The aim here is a volume per atom of 20.49 Å³ for TiSiO4 (I-4), accurate to 0.01 Å³, and the setting to vary is the biaxial strain in the (001) plane. All runs use PBEsol in VASP 6.6.1. We should keep in mind that runs can only be made at the following settings: -1, 0, +1 and +2 %.

The first calculation is done at +2 %. It gives 20.78 Å³. The value so far is too high. Since stretching a crystal usually gives it more volume, the next setting should lie on the side this indicates, and so we take 0 %, which gives 20.60 Å³. From a linear estimate based on the last two runs, the target should lie near -1.2 %. The run at -1 %, as close as the settings allow, gives 20.49 Å³. That meets the tolerance, and we can stop after three runs.